At which biaxial strain in the plane normal to [111] does the volume per atom of BeTe (zinc blende) reach 23.28 Å³, within 0.04 Å³? We answer this with r2SCAN calculations in the unnamed code. Our setup supports runs at 0, +0.42, +0.83, +1.25, +1.67 and +2.08 % only.

Starting at 0 %, the calculation gives 22.63 Å³. Because stretching a crystal usually gives it more volume, a result that is too low points to +0.83 % as the next setting. That run gives 22.93 Å³. A straight line through the last two runs reaches the target at about +1.80 %. The nearest available setting is +1.67 %, which gives 23.25 Å³. This value falls within the tolerance, and the search concludes.